# Finding a target surface energy among films with (11-20) faces

Calculations in the unnamed plane-wave code with PBEsol give the surface energy of one candidate at a time. The search covers 15 films with (11-20) faces. The target is 2.280 J/m², within 0.100 J/m².

Below is the mean nearest-neighbour distance of each candidate, taken from earlier calculations.

| candidate | crystal structure | film | mean nearest-neighbour distance (Å) |
|---|---|---|---|
| Mg3ZnO4(11-20) | R-3m | 6.0 Å | 1.9951 |
| Al5SbAs3P(11-20) | R3m | 8.1 Å | 2.4319 |
| Co6Cu(11-20) | R-3m | 3.7 Å | 2.3015 |
| CoCu2Ag(11-20) | P3m1 | 5.2 Å | 2.4205 |
| ScTe(11-20) | NiAs type | 10.1 Å | 2.8336 |
| In5As3P2(11-20) | R3m | 8.5 Å | 2.5635 |
| TaNbN(11-20) | P3m1 | 6.2 Å | 2.0712 |
| Si5C3(11-20) | P3m1 | 4.8 Å | 1.8227 |
| Ba2Ag2BiP(11-20) | P-6m2 | 7.1 Å | 2.8201 |
| VGe2(11-20) | P6_222 | 6.3 Å | 2.5239 |
| In5P3N2(11-20) | R3m | 5.8 Å | 2.2762 |
| GaInSbAs(11-20) | P3m1 | 6.4 Å | 2.5334 |
| MgMnMo2N4(11-20) | P-3m1 | 5.7 Å | 2.0016 |
| NbN(11-20) | WC type | 8.8 Å | 2.1421 |
| MoP(11-20) | WC type | 6.4 Å | 2.3907 |

A rule from earlier results applies to films with (11-20) faces. Those with a larger mean nearest-neighbour distance mostly have a lower surface energy. So the mean nearest-neighbour distance guides the choice. For NbN(11-20), the first candidate, the calculation gives 3.223 J/m². Too high. We move to a larger mean nearest-neighbour distance and pick CoCu2Ag(11-20) (2.4205 Å). The result is 1.585 J/m². A straight line through the last two results puts the target at a mean nearest-neighbour distance of about 2.3024 Å. Of those left, Co6Cu(11-20) comes nearest, at 2.3015 Å. It gives 2.777 J/m². By a straight line through the last two points, the target needs a mean nearest-neighbour distance near 2.3511 Å. MoP(11-20) is closest, at 2.3907 Å, and gives 2.669 J/m². The search ends here without a match. From the results so far and the rule behind the search, the wanted crystal should have a mean nearest-neighbour distance between 2.3907 Å and 2.4205 Å. None of the untried candidates falls in that range. The closest result came from MoP(11-20), at 2.669 J/m².